We want the strain along [001] under uniaxial stress at which Zr2Ti3N5 (C2/m) has a uniaxial stress of 3.9 GPa, give or take 0.7 GPa. To find it we run SevenNet-l3i5 calculations with SevenNet. What we have to work with is a fixed set of settings, namely -2.4, -1.2, +1.2 and +2.4 %.

We start at −2.4 %, which gives −7.0 GPa. What we have so far is too low. Physics helps here: more stretching needs more tensile stress. Following that, the next setting is +1.2 %, and it gives 3.5 GPa. This lands close enough to 3.9 GPa, so we are done after two runs.